### On the biaxial strain in the (0001) plane required for a chosen in-plane stress in AlAs (wurtzite)

For AlAs (wurtzite), we seek the biaxial strain in the (0001) plane that yields an in-plane stress of −2.28 GPa to within 0.50 GPa, by means of PBEsol calculations in VASP. The settings considered here are limited to -3, -1.5, +1.5 and +3 %.

At +3 %, the first run returns 4.37 GPa. The present value is too high. Because more stretching needs more tensile stress, the appropriate next setting is −1.5 %, and this yields −2.52 GPa. As this matches −2.28 GPa within the tolerance, the procedure is complete after two runs. Interpolating between the calculated points, the target of −2.28 GPa itself would be attained at about −1.34 %.